Goal: which of 15 crystals of two elements has a c-axis product of resistivity and mean free path of 12.36 ×10⁻¹⁶ Ω m², within 1.00 ×10⁻¹⁶ Ω m²? C-axis product of resistivity and mean free path calculated one candidate at a time, with r2SCAN in the unnamed plane-wave code.

Known from earlier runs: the volume per atom of each candidate. See the table.

| candidate | structure | volume per atom (Å³) |
|---|---|---|
| CdSi2 | CdI2 type | 19.899 |
| NbRe2 | CdI2 type | 15.680 |
| TaAs | P-62m | 19.893 |
| Zr2Si | I4/mcm | 19.396 |
| Ti2N | rutile | 12.271 |
| Ta2Re3 | R-3m | 15.906 |
| Ta2B | CdI2 type | 14.512 |
| Ag2Pt | CdI2 type | 16.318 |
| PtSn | NiAs type | 20.308 |
| NiS | NiAs type | 13.165 |
| Nb2Mo3 | I4/mmm | 16.477 |
| InAu5 | R32 | 18.089 |
| GaCu | P3m1 | 13.975 |
| Ca2N | R-3m | 23.935 |
| TaV | P4/mmm | 15.776 |

We pick using a trend seen before in crystals of two elements. Those with a larger volume per atom mostly have a larger c-axis product of resistivity and mean free path. The trend is not assumed beyond crystals of two elements.

1. Began with CdSi2, which gives 14.05 ×10⁻¹⁶ Ω m².
2. Too high. Next comes TaAs, whose volume per atom is smaller at 19.893 Å³. Its result is 36.09 ×10⁻¹⁶ Ω m².
3. TaAs moved away from the target, against the rule of thumb. So volume per atom is not all that counts. Search continues. Over target, so smaller volume per atom next. Candidate Zr2Si, volume per atom 19.396 Å³. Result: 11.97 ×10⁻¹⁶ Ω m².

This is the crystal we were looking for. The search ends.